## Using the biaxial strain in the (110) plane to bring the strain normal to the plane of ZrVIrSi2 (I-4m2) to a chosen value

We used SevenNet with SevenNet-0 to work out which biaxial strain in the (110) plane gave ZrVIrSi2 (I-4m2) a strain normal to the plane of -1.07 %, allowing 0.20 % either way. Only the settings -2, -1, +1 and +2 % are admissible for the calculations.

The first run, at -1 %, gave 1.13 %. Since a crystal that is stretched in a plane usually gets thinner across it, and our value was too high, we went to +2 % next. It came out at -1.92 %.

Going by a straight line through the two latest results, the target sat at roughly +1.2 %. The closest setting on offer was +1 %, which came out at -1.00 %. That was within the tolerance, so we stopped there.